This search looks for the pressure that gives BeSe (zinc blende) a linear thermal expansion coefficient at 300 K of 3.90 ×10⁻⁶/K, with a tolerance of 0.20 ×10⁻⁶/K. All runs use PET-OMAD-S in UPET 0.3.1. The available settings are limited to 0, 4, 8 and 12 GPa.

A first calculation at 8 GPa yields 4.74 ×10⁻⁶/K. The value is above the target. To find the direction, a second run is made at 12 GPa, giving 3.82 ×10⁻⁶/K.

The target of 3.90 ×10⁻⁶/K is met within the tolerance, and the search is complete. Interpolation between the results gives about 11.65 GPa for exactly 3.90 ×10⁻⁶/K.